Finding the biaxial strain in the (100) plane that gives Cd3PbSe4 (Cm) a set in-plane stress

At which biaxial strain in the (100) plane does the in-plane stress of Cd3PbSe4 (Cm) reach -1.2 GPa, within 0.1 GPa? PET-OMat-S+D3(BJ) calculations in UPET answer this. You can run the calculation at -2.4, -1.2, +1.2 and +2.4 %, but at no other setting.

A first calculation at +2.4 % yields 1.3 GPa. The current result is too high. Because more stretching needs more tensile stress, the step goes to -1.2 %. It gives -0.8 GPa. The linear estimate from the last two runs is about -1.9 %, so the next run is at -2.4 %, the closest available setting: -1.2 GPa. That meets the target -1.2 GPa within the tolerance. Search complete after three runs.